Among 10 crystals of space group Cm, the one with a formation energy of -0.47 eV/atom, within 0.10 eV/atom, was sought by calculating one candidate after another with PBEsol in Quantum ESPRESSO. For each candidate, the mean nearest-neighbour distance is already known from previous calculations and is shown below.

| candidate | mean nearest-neighbour distance (Å) |
|---|---|
| ZnBeHgTe3 | 2.53 |
| Ti3VO8 | 1.83 |
| In2Ag2Bi | 2.98 |
| Zr2HfMoC2N2 | 2.23 |
| La2ScAlO6 | 2.02 |
| In2AsP | 2.57 |
| Al6As2PN3 | 2.04 |
| AlBPN | 1.79 |
| Cd4TeSeS2 | 2.58 |
| YScAl4N6 | 1.93 |

The choice of candidates was guided by a trend seen earlier for crystals of space group Cm: where the mean nearest-neighbour distance is larger, the formation energy is mostly higher as well.

The search begins with Ti3VO8, which gives a formation energy of -2.96 eV/atom. The value is too low, which points to a crystal with a larger mean nearest-neighbour distance, and Cd4TeSeS2, whose mean nearest-neighbour distance is 2.58 Å, yields -0.52 eV/atom. The value is close enough to -0.47 eV/atom to identify this crystal as the one sought, after two runs.